The task is to pick out, from 10 crystals that contain barium, a crystal whose net spin moment per atom is 0.200 μB within 0.030 μB. Each candidate is calculated in turn with PBE, using Quantum ESPRESSO 7.5. Before these calculations, the structures had been relaxed with PBEsol.

From earlier calculations, the density of states near the Fermi level of each candidate is already known. Here they are:

```
candidate,structure,DOS within 0.2 eV of the Fermi level (states/eV per atom)
BaCrSb2,I4/mmm,0.73
Ba2LaIrO6,R-3,0.35
Ba2TaFeO6,P4/mmm,0.24
Ba2CuWO6,Fm-3m,0.41
BaCoSeO,Cmcm,0.53
BaLaFe2O6,Fm-3m,0.33
BaFe2BiP,I4mm,0.79
BaSrCr2O6,Fm-3m,0.74
Ba2VSbO6,Fm-3m,0.55
Ba2FeWO6,Fm-3m,0.23
```

What helps here is that, for crystals that contain barium, earlier results show a higher density of states near the Fermi level mostly going with a smaller net spin moment per atom. I picked candidates on that basis.

1. Starting with BaCrSb2, the result was 0.000 μB.
2. Too low, so the search moved to a lower density of states near the Fermi level. The next candidate, Ba2VSbO6 with 0.55 states/eV per atom, gave 0.200 μB.

That matches the target of 0.200 μB within the tolerance, so this is the crystal I was looking for. It took two runs to find it.